The question here is which strain along [0001] under uniaxial stress gives SrCaO2 (R-3m) a uniaxial stress of 2.264 GPa, within 0.400 GPa. We calculate the uniaxial stress with r2SCAN, using the unnamed plane-wave code. We can only run the calculations at -2.4, -1.2, +1.2 and +2.4 %.

At -2.4 %, our first run yields -3.818 GPa. The current value is too low, and more stretching needs more tensile stress. The next setting is therefore -1.2 %. It returns -1.949 GPa. From a linear estimate based on the last two runs, we expect the target near +1.5 %. We run at +1.2 %, the closest available setting, and obtain 2.027 GPa. The result falls within the tolerance, so no further run is needed.